Calculations with PBEsol in Quantum ESPRESSO are used to find out at which biaxial strain in the (001) plane the strain normal to the plane of Ca2GeO4 (I4/mmm) equals -0.472 %, within 0.100 %. Only the following settings are available for runs: -1.5, -0.75, +0.75 and +1.5 %.

The first run, at -0.75 %, gives 0.512 %.

Here a crystal that is stretched in a plane usually gets thinner across it. With the value so far too high, that places the next run at +0.75 %, and the result there is -0.495 %.

Since this is within the tolerance, the search is finished after two runs.

If we interpolate between the runs, we find that -0.472 % itself would be reached near +0.716 %.